The maximum zone-centre phonon frequency without LO shift of crystals of two elements and the search for a target value

The question is which of 15 crystals of two elements reaches a maximum zone-centre phonon frequency without LO shift of 1525 cm⁻¹, with a tolerance of 30 cm⁻¹. PBEsol calculations in VASP 6.6.1 test one candidate at a time.

From earlier calculations, the volume per atom of every candidate is already known.

```
candidate     structure  volume per atom (Å³)
CoCu              P-3m1                10.866
W2Mo               Fmmm                15.609
Ti2Ni      antifluorite                15.966
MgZn2       cubic Laves                15.925
MgF2           P4_2/mnm                10.894
As2O3             P-3m1                11.440
PdMo3        Cu3Au type                15.008
YOs2           P6_3/mmc                17.524
AlB2             P6/mmm                 8.467
TaAl5            P6_322                15.991
CuRu               R-3m                12.584
GaPd              P2_13                14.525
PdC6             P6/mmm                 9.432
Ag2Pt3             C2/m                15.544
AgCl        zinc blende                25.450
```

Earlier results for crystals of two elements show that those with a larger volume per atom mostly have a lower maximum zone-centre phonon frequency without LO shift, and this guides the choice.

The first calculation, for AgCl, gives 143 cm⁻¹. Since the value is too low, PdC6 follows, with its smaller volume per atom of 9.432 Å³. The result is 1514 cm⁻¹. Its result matches the target of 1525 cm⁻¹ within the tolerance, and the search stops after two runs.